Finding the pressure at which CdSnO2 (P4mm) reaches a wanted volume per atom

At which pressure does the volume per atom of CdSnO2 (P4mm) reach 15.7 Å³, within 0.1 Å³? We answer this with PBEsol+D3 calculations in GPAW. Runs can be performed at 0, 1, 2 and 3 GPa, but not at any intermediate setting.

Our first run is at 3 GPa and gives 15.0 Å³.

Given that pressure lowers the volume per atom, we step from a result that is too low to 2 GPa. There we find 15.3 Å³.

A straight line through the last two runs reaches the target at about 0.7 GPa. The nearest available setting, 1 GPa, gives 15.7 Å³.

The run at 1 GPa gives 15.7 Å³ and meets the target, so the search ends after three runs.